Using the biaxial strain in the (001) plane to reach a given strain normal to the plane for BaAg2Se2 (I4/mmm)

For BaAg2Se2 (I4/mmm), which biaxial strain in the (001) plane gives a strain normal to the plane of 0.9 %, to within 0.2 %? Calculations with PBE, run in CP2K 2026.2, will tell us. The runs are restricted to -2, -1, +1 and +2 %, and no other settings can be used.

The first run, at +1 %, gives -0.9 %.

At this stage the value is too low. We know that a crystal that is stretched in a plane usually gets thinner across it, so we move to -2 % and obtain 1.8 %.

From a straight line through the two most recent points, the target lies near -1.0 %. At -1 %, the nearest available setting, the result is 0.9 %.

The target of 0.9 % is met within the tolerance, and the search ends here.